Which of 10 crystals of space group R-3m has a maximum zone-centre phonon frequency without LO shift of 1017 cm⁻¹, within 70 cm⁻¹? I calculate the maximum zone-centre phonon frequency without LO shift with PBEsol in VASP, one candidate at a time.

I start from the known mean atomic mass of the candidates, listed here.

| candidate | mean atomic mass (u) |
|---|---|
| InAuTe2 | 141.75 |
| Al2PN | 24.74 |
| Li | 6.94 |
| Sc3GaH12 | 13.54 |
| Al4InN5 | 29.28 |
| PtIr | 193.65 |
| Ag2Sb | 112.50 |
| Tl2BrCl | 131.03 |
| SnCN2 | 39.68 |
| Mg6ZnS7 | 31.12 |

In earlier results for crystals of space group R-3m, the maximum zone-centre phonon frequency without LO shift mostly went down when the mean atomic mass went up. This guides the search.

The first candidate is InAuTe2, with a maximum zone-centre phonon frequency without LO shift of 120 cm⁻¹.

That is too low, so I take a crystal with a lower mean atomic mass next: SnCN2, whose mean atomic mass is 39.68 u. It gives 1897 cm⁻¹.

Drawing a straight line through the last two points, I expect the target near a mean atomic mass of 90.23 u. I take Ag2Sb, at 112.50 u the nearest one left, and get 153 cm⁻¹.

No untried candidate has a mean atomic mass in the window from 39.68 u to 112.50 u, which is where the results and the search rule point. I therefore end the search after three runs. The nearest value came from Ag2Sb: 153 cm⁻¹.